**Tuning the density of PtTe (R-3m) by biaxial strain in the (10-10) plane**

Question: at which biaxial strain in the (10-10) plane does the density of PtTe (R-3m) come to 12.02 g/cm³, within 0.03 g/cm³? I answer it with r2SCAN+D3(BJ) calculations in VASP. My choice is limited to -3.6, -2.4, -1.2 and 0 %.

The first run, at 0 %, gives 11.75 g/cm³.
So far the result is too low. I know that stretching a crystal usually lowers its density. That points to −2.4 %, and there I got 12.08 g/cm³.
The target sits between the results at −2.4 % and 0 %. So I run −1.2 %. Result: 11.92 g/cm³.
There is no setting to report. The target sits between the results for the adjacent settings −2.4 % and −1.2 %, and neither is close enough. Of the two, −2.4 % is closer (12.08 g/cm³). On a straight line between them, 12.02 g/cm³ corresponds to about −1.9 %.